**Target band gap in crystals that contain silicon**

Target: a band gap of 3.9 eV, within 0.2 eV. Candidates: 12 crystals that contain silicon. Method: HSE03 in VASP 6.6.1, one candidate at a time. Before these calculations, all structures had been relaxed with r2SCAN.

For all candidates, the mean atomic mass is known in advance:

```
candidate     structure  mean atomic mass (u)
K6Si2O7          P2_1/c                 26.85
Si4GeSnN8            Pm                 29.70
Cu2HgSiTe3Se         Cm                102.19
CdSiN2             R-3m                 42.13
MoSiGe           P3_212                 65.55
Si9C                I-4                 26.48
Si2GeN4              Pm                 26.40
Si7Ge9               Cm                 53.14
Si5Sn3            P-43m                 62.07
SiGeSnN4         P2_1/m                 39.35
ZrHf2SiO8          C222                 50.36
LaNbSi2O8         I-4m2                 34.66
```

For crystals that contain silicon, earlier results link the two properties. Those with a higher mean atomic mass mostly have a smaller band gap. The next candidate is chosen on this basis.

The search begins with Cu2HgSiTe3Se, which gives 0.5 eV. This is too low. So a crystal with a lower mean atomic mass is next: MoSiGe, with 65.55 u. It gives 0.4 eV. The result for MoSiGe does not follow the rule of thumb. So mean atomic mass does not explain everything. The search continues. To bring the result up, we choose K6Si2O7, whose mean atomic mass of 26.85 u is lower. Its result is 5.0 eV. By a straight line through the last two points, the target lies at a mean atomic mass near 36.10 u. We pick LaNbSi2O8, with 34.66 u. It gives 3.4 eV. Linear estimate: a mean atomic mass of about 32.22 u. Nearest remaining candidate: Si4GeSnN8 (29.70 u). Result: 4.0 eV. This is the one that was looked for. The search stops after five runs.